**Value of shear strain between [110] and [001] giving a required band gap for MgSe (rock salt)**

For MgSe (rock salt), the shear strain between [110] and [001] is varied until the band gap is 1.514 eV within 0.020 eV. All runs use PBEsol in Quantum ESPRESSO. No settings other than 0, +1.8, +3.6 and +5.4 % are available for runs.

The search starts at 0 %, with a result of 1.768 eV. Run one, at the limit of the range, gave too high a value, which leaves the settings on one side. Of these, +1.8 % is next and yields 1.677 eV. A straight line through the last two runs reaches the target at about +5.0 %. The nearest available setting, +5.4 %, gives 1.470 eV. Between +1.8 % and +5.4 % the target is crossed. The run at +3.6 % gives 1.578 eV. No available setting gives 1.514 eV within the tolerance. It falls between the results for +3.6 % and +5.4 %, and the closer of these is +5.4 %, with 1.470 eV. Linear interpolation suggests about +4.7 %.

The table below gives every run in order of execution.

```
strain (%)  band gap (eV)
0                   1.768
1.8                 1.677
5.4                 1.470
3.6                 1.578
```